### Finding the share of Ag replaced by Li that brings AlAgTe2 (P3m1) to a chosen volume per atom

We look for the share of Ag replaced by Li that brings the volume per atom of AlAgTe2 (P3m1) to 26.04 Å³, within 0.03 Å³, using PET-OMAD-S calculations in UPET 0.3.1. We can compute the crystal only at 0, 33.3, 66.7 and 100 %.

At 100 %, the calculation returns 25.96 Å³. No setting lies past the first one, and that first run gives a value that is too low. The search therefore turns to the remaining side and tries 66.7 %, which produces 26.10 Å³. The search ends without a match. Settings 66.7 % and 100 % sit next to each other and their results enclose the target of 26.04 Å³, but each falls outside the tolerance. The best available is 66.7 %, giving 26.10 Å³. Interpolating linearly between the two puts the target at roughly 81 %.